This part of the report searches for the biaxial strain in its plane that gives PtSe2 (single layer) a minimum optical phonon frequency of 162.6 cm⁻¹, within 0.6 cm⁻¹, based on calculations with PBE in SIESTA 5.4.2. Only the settings -1.5, 0, +1.5 and +3 % were available for the runs.

Starting at 0 %, the calculation returns 172.3 cm⁻¹. Because the value is too high and the direction is not yet known, the next run was made at +3 %, and it gives 162.2 cm⁻¹.

That is within the tolerance, so this run concluded the search. Interpolation between the runs places exactly 162.6 cm⁻¹ at roughly +2.88 %.